We search 8 crystals of space group P6_3mc for one with an effective electron mass of 0.318 mₑ, allowing 0.020 mₑ either way. Each candidate is calculated on its own, with LDA in VASP. The crystal structures themselves come from an earlier relaxation with r2SCAN, a separate method. Earlier calculations give us the band gap of every candidate, listed here:

```
candidate  band gap (eV)
CaInAsO             0.70
CaAlAsO             2.01
TiSiC2              1.10
CaGaAsO             1.50
HfSiO4              4.71
SiGeO4              4.30
TiSiO4              4.03
SnSiO4              2.96
```

Here is a helpful pattern from earlier results: among crystals of space group P6_3mc, the band gap and the effective electron mass mostly rise together. So we let the band gap guide our choice. We start with CaInAsO. Its effective electron mass comes out as 0.112 mₑ. To bring the value up, we go to a crystal with a larger band gap: CaGaAsO, at 1.50 eV. This gives 0.123 mₑ. Since the result is too low, the next candidate should have a larger band gap. We take CaAlAsO (2.01 eV) and get 0.312 mₑ. So this is the crystal we were looking for, and the search stops here after three runs.